Our question: at what biaxial strain in the (0001) plane does the volume per atom of ScGa2InO6 (R3) reach 11.035 Å³, within 0.010 Å³? We answer it with PBEsol calculations in VASP. Our choice is limited to 0, +0.8, +1.6 and +2.4 %. Any other setting is outside what we can compute.

First try: +0.8 %. This gives 10.940 Å³. We are too low at the moment. Recall that stretching a crystal usually gives it more volume. This points us to +2.4 %, which gives 11.136 Å³.

Draw a straight line through the last two runs. It reaches the target at about +1.58 %. The nearest available setting is +1.6 %. It gives 11.037 Å³. That is within the tolerance, so the search ends.